Target: an ionisation energy of 4.36 eV, within 0.10 eV. Candidates: 10 films with (110) faces. Each is calculated in turn with PW91 in GPAW 26.7.0. Relaxation of the structures was done earlier, with PBEsol. From earlier calculations, the candidates have the following values of band gap.

| candidate | crystal structure | film | band gap (eV) |
|---|---|---|---|
| BaTe(110) | – | 10 Å, Ba at the surface | 1.52 |
| Pb2SeS(110) | P4/mmm | 12.0 Å | 0.94 |
| BiVO4(110) | I4_1/amd | 5.2 Å | 3.14 |
| BaCaTe2(110) | – | 10 Å, Ca at the surface | 1.57 |
| BaPbTe2(110) | – | 10 Å, Pb at the surface | 0.85 |
| BaSrTe2(110) | – | 10 Å, Sr at the surface | 1.64 |
| ScAlGaN3(110) | I4mm | 4.3 Å | 1.28 |
| HfTiO4(110) | I4_1md | 7.1 Å | 2.46 |
| TaGaO4(110) | I4_1/amd | 9.1 Å | 3.44 |
| Be3Te2S(110) | – | 12 Å, S at the surface | 1.59 |

Among films with (110) faces, those with a larger band gap mostly have a higher ionisation energy. The search uses this. The first candidate is TaGaO4(110). Its ionisation energy is 7.65 eV. This is too high. The next candidate is BaTe(110), whose band gap is smaller, at 1.52 eV. It gives 4.06 eV. The last two results, joined by a straight line, point to a band gap of about 1.68 eV. BaSrTe2(110), at 1.64 eV, is the closest left. It gives 4.37 eV. This crystal meets the target. Done.